# Finding the share of Zn replaced by Hg that gives ZnSe (wurtzite) a target lattice parameter b

Which share of Zn replaced by Hg gives ZnSe (wurtzite) a lattice parameter b of 7.1079 Å, within 0.0300 Å? We address this with r2SCAN calculations in the unnamed plane-wave code. Calculations are available only at 0, 25, 50, 75 and 100 %.

We begin with 100 %, which gives 7.5665 Å. A value that is too high results from the first, extreme setting. Only the settings on one side stay in play. 75 % follows and gives 7.3963 Å.

A straight line through the last two runs reaches the target near 33 %. The nearest available setting is 25 %. It gives 7.0879 Å. The target, 7.1079 Å, is thus met within the tolerance. In total the search took three runs.